# The maximum atomic spin moment of crystals that contain gallium and how to select by it

In this exercise we search among 14 crystals that contain gallium for one whose maximum atomic spin moment is 2.7 μB within 0.1 μB. Each candidate is calculated in turn with PBEsol in SIESTA 5.4.2.

From earlier calculations we have the density of states near the Fermi level for each candidate. These values are shown below.

| candidate | DOS within 0.2 eV of the Fermi level (states/eV per atom) |
|---|---|
| MnGaPt2 (Heusler) | 0.50 |
| Ti3Ga (Fm-3m) | 1.21 |
| Sc2GaCo (P4/mmm) | 0.57 |
| GaIn2FeTe6 (P-6m2) | 0.59 |
| MnGaCu2Te4 (I-4) | 0.30 |
| GaFe3Co4 (P4/mmm) | 0.52 |
| Mn3Ga (Fm-3m) | 1.31 |
| MnGa (P2_13) | 0.92 |
| MnGaRh2 (Heusler) | 0.66 |
| MnGa2Pt4Re (R-3m) | 0.79 |
| Cr3Ga2Fe3 (Amm2) | 0.89 |
| MnGaPd2 (Heusler) | 0.48 |
| MnGa2PbO6 (P-6m2) | 0.15 |
| VGaSe4 (Cmmm) | 0.65 |

Earlier results for crystals that contain gallium show that density of states near the Fermi level and maximum atomic spin moment mostly move in opposite directions, so that a higher density of states near the Fermi level tends to go with a smaller value of maximum atomic spin moment. We use this to guide the choice among the candidates. We start with GaIn2FeTe6, for which the calculation gives 2.3 μB. Since the result is too low, we choose MnGaPd2, whose density of states near the Fermi level of 0.48 states/eV per atom is lower. The calculation gives 3.9 μB. A linear estimate from the last two points places the target at a density of states near the Fermi level of roughly 0.56 states/eV per atom. We therefore take Sc2GaCo (0.57 states/eV per atom), the nearest of those left, and obtain 0.6 μB. We are below the target and therefore move to a lower density of states near the Fermi level. For MnGaPt2, at 0.50 states/eV per atom, we find 3.8 μB. The straight line through the two latest results meets the target at a density of states near the Fermi level of about 0.52 states/eV per atom. Among the remaining crystals GaFe3Co4, with 0.52 states/eV per atom, is closest, and its result is 2.7 μB. With this result the search ends, since the crystal matches the target of 2.7 μB.